Choice of the pressure for a given maximum zone-centre phonon frequency without LO shift of Si2Ge (Imm2)

At which pressure does the maximum zone-centre phonon frequency without LO shift of Si2Ge (Imm2) reach 489.85 cm⁻¹, within 0.60 cm⁻¹? We answer this with r2SCAN calculations in VASP. Runs are possible only at 0, 0.5, 1 and 2 GPa.

We start at 0 GPa. The result is 487.14 cm⁻¹. The first run used a setting at one end of the range. Its result was too low. Only settings on one side remain, so the next run uses 1 GPa. It gives 493.38 cm⁻¹.

A straight line through the last two runs reaches the target at about 0.43 GPa. The nearest available setting is 0.5 GPa. It gives 490.22 cm⁻¹. This is within the tolerance, so the search ends.